We look for the biaxial strain in the (001) plane that brings the mean nearest-neighbour distance of Ge3Sn5 (P-43m) to 2.6557 Å, with a tolerance of 0.0010 Å, using GFN1-xTB calculations in tblite 0.8.0. The set of available settings is limited to -2.4, -1.2, 0, +1.2 and +2.4 %.

We start at 0 %, which gives 2.6624 Å. The value so far is too high. Since stretching a crystal usually moves its atoms apart, the next setting should be -2.4 %, which gives 2.6477 Å. From a straight line through the two most recent points, the target lies near -1.1 %. At -1.2 %, the nearest available setting, the result is 2.6550 Å. The target of 2.6557 Å is met within the tolerance, and the search ends here.